Among 11 films that contain oxygen, one was sought whose electron affinity came to 6.3 eV, to within 0.1 eV. The candidates were calculated one by one with LAK, using VASP 6.6.1. Before these calculations, the structures had been relaxed with a different method, r2SCAN. Previous calculations supplied the band gap of all candidates, which are set out in the following table.

| candidate | crystal structure | film | band gap (eV) |
|---|---|---|---|
| TaAlO4(110) | I4_1md | 9.2 Å | 3.7 |
| NbInO4(001) | P2/c | 10.3 Å | 3.2 |
| Nb2O5(110) | C2/m | 11.0 Å | 2.8 |
| Ta2O5(010) | Cmmm | 6.6 Å | 2.6 |
| YAsO4(001) | I4_1/a | 11.1 Å | 4.7 |
| AlPO4(110) | C222_1 | 10.2 Å | 5.9 |
| KClO3(11-20) | R3m | 11.4 Å | 6.0 |
| Ge2SnO6(001) | C2/c | 5.3 Å | 1.8 |
| TiGeO4(010) | Cmmm | 13.0 Å | 1.9 |
| TiO2(10-11) | P6_222 | 3.9 Å | 3.1 |
| SnO2(001) | Fd-3m | 6.7 Å | 1.7 |

In choosing among the candidates, use was made of earlier results for films that contain oxygen: those with a larger band gap had mostly shown a smaller electron affinity.

1. The first crystal calculated was AlPO4(110). Its electron affinity came out at 2.6 eV.
2. The result fell short of the target, and a candidate with a smaller band gap was chosen, TiGeO4(010) at 1.9 eV. This gave 6.3 eV.

This result met the target of 6.3 eV within the tolerance, so the crystal sought had been identified after two runs.